For GaIn3N4 (Pm), a Debye temperature of 506.8 K is targeted, with a tolerance of 20.0 K. The share of In replaced by Al is varied, and each setting is calculated with PET-MAD-S 1.6 in UPET. The available runs cover the settings 0, 33.3, 66.7 and 100 %. No other setting can be run.

At 100 %, the result is 827.3 K. The first run was made at an extreme setting. Its result was too high. This left only the settings on one side as candidates. The next choice was 33.3 %, which gave 508.7 K. The result meets the target of 506.8 K within the tolerance. No further run is needed, and the search ends after two runs.